Calculations with PET-MAD-S 1.6+D3(BJ) in UPET 0.3.1 are used to determine the biaxial strain in the (0001) plane at which CrWSe2S2 (P3m1) reaches a volume per atom of 17.894 Å³, allowing a deviation of 0.040 Å³. Calculations are available only at -3, -2, -1 and 0 %, so the answer can be given only in terms of these settings.

A first calculation at 0 % gives a value of 18.455 Å³. The value obtained so far is too high, and since stretching a crystal usually gives it more volume, the next run was placed at −2 %, which gave 17.920 Å³. No further calculation is required, as this result already lies within the tolerance.